# Strain along [010] under uniaxial stress required for a target transverse strain in Ag3Sn (Pmmn)

Calculations with PBEsol in the unnamed code determine the strain along [010] under uniaxial stress at which Ag3Sn (Pmmn) has a transverse strain of 0.53 %, to within 0.05 %. The available settings are limited to -1.5, -0.75, +0.75 and +1.5 %.

Starting at -0.75 %, the calculation gives 0.27 %.

A crystal that is stretched in one direction usually shrinks across it. With the value too low, the next run uses -1.5 % and gives 0.54 %.

This is within tolerance. The search ends.

Interpolating between the runs gives about -1.472 % for exactly 0.53 %.